Using r2SCAN in GPAW, I calculate the effective electron mass of 10 crystals of four elements one at a time until one reaches 0.088 mₑ within 0.020 mₑ. I took the structures from an earlier relaxation with PBEsol.

I list below the known minimum direct gap of the candidates, as obtained in earlier calculations.

```
candidate    structure  minimum direct gap (eV)
LuGa2BiO6       P4/mmm                      2.8
Cs2Ca2BrCl5       Cmmm                      5.8
Cs2TeI3Cl3         R3m                      2.4
YBiH2O4             Pm                      3.6
KInP2O7             C2                      4.7
AlIn2As2P         P3m1                      1.0
Cs2NaAlCl6       Fm-3m                      4.9
Na2LiAlH6        Fm-3m                      3.5
BaCaTi2O6         Imm2                      2.7
Cd3PbSeS3         P3m1                      1.5
```

For crystals of four elements, earlier results link a larger minimum direct gap to a larger effective electron mass in most cases. I pick candidates with this in mind.

First I calculate YBiH2O4 and get 0.512 mₑ. The result is above the target. Next is AlIn2As2P, with a smaller minimum direct gap of 1.0 eV, which gives 0.077 mₑ. This is the crystal I was looking for, so the search ends here.